The aim is to find, among 9 films that contain cadmium, a crystal whose electron affinity equals 3.86 eV to within 0.03 eV. Candidates are evaluated successively by MS2 calculations with VASP 6.6.1. All calculations were performed on structures previously relaxed at the PBE level. The following table gives the band gap of the candidates, taken from previous calculations.

| candidate | crystal structure | film | band gap (eV) |
|---|---|---|---|
| CaCd2As2(11-20) | P-3m1 | 6.7 Å | 0.359 |
| Cd5Se2S3(11-20) | R3m | 8.5 Å | 1.808 |
| Cd2TeSe(11-20) | P3m1 | 6.8 Å | 1.915 |
| Cd3Se2S(110) | – | 13 Å, S at the surface | 1.374 |
| CdTe(110) | zinc blende | 11.7 Å | 1.488 |
| Cd3TeSe2(110) | – | 13 Å, Te at the surface | 1.101 |
| CdSbS2Cl(001) | Pnma | 6.4 Å | 1.418 |
| MgZnCd2Te4(010) | Cm | 11.5 Å | 1.854 |
| CdSe(110) | – | 13 Å, Se at the surface | 1.392 |

Within films that contain cadmium, a larger band gap has mostly been found together with a smaller electron affinity in previous results, and this observation informs which candidate is examined next. For the first candidate, Cd3TeSe2(110), the calculation yields 4.30 eV. This result is too high, so a crystal with a larger band gap is chosen next: Cd5Se2S3(11-20), with a band gap of 1.808 eV. It gives 4.26 eV. The value lies above the target. The next candidate, Cd2TeSe(11-20), has a larger band gap of 1.915 eV and gives 3.85 eV. This identifies the crystal sought, and no further candidates need to be examined.